**Tuning the volume per atom of TaNbAsP (Cm) by strain along [010] under uniaxial stress**

The task is to determine the strain along [010] under uniaxial stress that brings the volume per atom of TaNbAsP (Cm) to 16.253 Å³, allowing a deviation of 0.007 Å³. Each run is a PET-OMAD-S calculation in UPET. Consider only -1.5, -0.75, 0, +0.75 and +1.5 %, since runs at any other setting are not possible here.

At 0 %, the calculation yields 16.329 Å³.

The current result is too high. It is known that stretching a crystal usually gives it more volume. The search therefore moves to -1.5 %, which gives 16.257 Å³. Since this agrees with the target 16.253 Å³ within the tolerance, the search stops here.